Goal: the share of S replaced by Se that brings the lattice parameter a of MoTeS (single layer) to 3.41 Å, within 0.01 Å. Each run is a calculation with PET-MAD-S 1.6 in UPET 0.3.1. The setup allows runs at 0, 25, 50, 75 and 100 %, with no settings in between or beyond these.

Starting at 25 %, the calculation gives 3.39 Å. The result lies below the target, and the direction is not yet known. A run at 75 % gives 3.43 Å. The straight line through the two latest points crosses the target at roughly 50 %. At 50 %, the nearest setting, the value is 3.41 Å. The result is within the tolerance, so no further runs are needed. The search took three runs in total.